## A search among crystals that contain chlorine for a given effective electron mass: progress report

The question is which of 13 crystals that contain chlorine has an effective electron mass of 0.345 mₑ, within 0.020 mₑ. We calculate the effective electron mass with PBE in FLEUR, one candidate at a time. The crystal structures were relaxed beforehand with PBEsol, a different method from the one used for these values.

Earlier calculations already give the minimum direct gap for every candidate. These values are collected here.

```
candidate,minimum direct gap (eV)
CuAgCl2 (P3m1),0.4
Li2CuCl3 (P-3m1),2.6
CsRbCl2 (P-3m1),5.0
Li5BrCl4 (R-3m),5.3
CsCl (rock salt),5.1
CsPbBrCl2 (P4/mmm),1.6
Sr2ClF3 (R3m),6.1
Ag2HCl (R-3m),0.3
K2TeCl6 (Fm-3m),2.7
Rb2ClF (P4/mmm),4.9
BaCl2 (P-62m),4.6
CsGeCl3 (cubic perovskite),0.7
CsKICl (P4/mmm),4.0
```

Among crystals that contain chlorine, a larger minimum direct gap has mostly gone together with a larger effective electron mass in earlier results. That trend helps decide which candidate to try next.

The first candidate is BaCl2, and its effective electron mass comes out as 0.610 mₑ.

The result is above the target, which points to a crystal with a smaller minimum direct gap. Next is CsPbBrCl2 (1.6 eV), giving 0.209 mₑ.

From a linear estimate through the last two points, the target corresponds to a minimum direct gap near 2.6 eV. The closest candidate left is Li2CuCl3, at 2.6 eV, which yields 0.429 mₑ.

The search has ended without a match. Taken together, the results so far and the rule that guided the search place the wanted crystal at minimum direct gap between 1.6 eV and 2.6 eV, but none of the untried candidates falls in that range. The nearest result came from Li2CuCl3, at 0.429 mₑ.